We looked for a crystal among 11 crystals of 5 elements whose mean nearest-neighbour distance is 2.68 Å, within 0.03 Å, calculating one candidate at a time using PBE in the unnamed code.

The mean atomic mass of every candidate is already known and is listed below.

| candidate | mean atomic mass (u) |
|---|---|
| NaLiTaNbO6 (R3) | 40.0 |
| AlGa2InSbAs3 (Cm) | 78.5 |
| NaLaTi4Pb2O12 (P-42m) | 48.0 |
| NaSc3HgSbAs3 (R3m) | 78.3 |
| CsInWMoO8 (P3m1) | 54.6 |
| Cs2HgPdI5Cl (Fmm2) | 124.3 |
| BaSrZrPbO6 (Pmm2) | 61.9 |
| PtGe3Te2SeS (Pm) | 97.4 |
| Al3In3Sb2AsP3 (Aem2) | 69.7 |
| KLaZrTiO6 (P2/m) | 41.3 |
| Sc2Al4GaInO12 (P-1) | 28.7 |

Earlier data on crystals of 5 elements point the way here. Those with a higher mean atomic mass mostly show a larger mean nearest-neighbour distance.

1. A first calculation for BaSrZrPbO6 yields a mean nearest-neighbour distance of 2.23 Å.
2. Since the value is too low, the next candidate should have a higher mean atomic mass. That is PtGe3Te2SeS, at 97.4 u, and it yields 2.66 Å.

That settles it. This crystal is the one looked for, after two runs in total.